**Screening crystals of space group Pm for a chosen volume per atom**

Which of 12 crystals of space group Pm has a volume per atom of 13.6 Å³, within 0.8 Å³? We answer this one candidate at a time. Each calculation uses SevenNet-0+D3(BJ) in SevenNet 0.13.0.

The following table shows the mean atomic mass for each candidate. These values are known in advance.

```
candidate    mean atomic mass (u)
Ga2BiSbTe6                  123.6
Si2GeN4                      26.4
HfTiBrN2Cl                   61.6
MgHg3Se4                    117.7
CdHg5SeS5                   112.9
MgHg3S4                      94.3
MgZnSn2O6                    42.3
MgHg3Te4                    142.1
HfSn3Se5S3                   85.5
MgHg3O4                      86.3
Ga3In5Se5S3                  79.6
ZnSnF6                       37.3
```

We limit the rule to crystals of space group Pm. For these, earlier results show that a higher mean atomic mass mostly means a larger volume per atom. The next candidate is chosen accordingly.

First candidate: Si2GeN4, with a volume per atom of 11.1 Å³. Too low. The next candidate needs a higher mean atomic mass. We take ZnSnF6, at 37.3 u. The result is 13.1 Å³. That is the crystal we wanted. The search took two runs.